Among 12 crystals that contain molybdenum, one with a formation energy of −0.409 eV/atom, within 0.100 eV/atom, is sought. The formation energy is calculated for one candidate at a time at the AM05 level with SIESTA.

Values of the mean nearest-neighbour distance from earlier calculations are given below for all candidates.

```
candidate,structure,mean nearest-neighbour distance (Å)
ZrTiWMoO8,Pm,1.98
W5Mo3,R32,2.58
HfW2MoO8,P2/m,1.98
NiRuWMo,Pmm2,2.64
Sr2NiMoO6,Fm-3m,2.10
W2MoS9,P-3m1,2.32
W2MoN3,P3m1,1.98
Ta3MoC4,Pm-3m,2.21
Li2ZrMoO6,R3,1.95
AgMo,Cmmm,2.64
WMoN2,Pmm2,2.16
VMoN2,P6_3/mmc,2.08
```

Earlier results for crystals that contain molybdenum show that a larger mean nearest-neighbour distance mostly goes with a higher formation energy, and this trend is used to guide the choice of candidates.

The search begins with W5Mo3, for which a formation energy of 0.096 eV/atom is calculated.

A smaller mean nearest-neighbour distance is sought next because the value is too high, and W2MoS9, with a mean nearest-neighbour distance of 2.32 Å, gives −0.023 eV/atom.

The result lies above the target, and the next candidate is therefore Ta3MoC4, whose mean nearest-neighbour distance is smaller at 2.21 Å. A value of −0.505 eV/atom is obtained.

The target of −0.409 eV/atom is thus met by this crystal, and no further candidates were examined.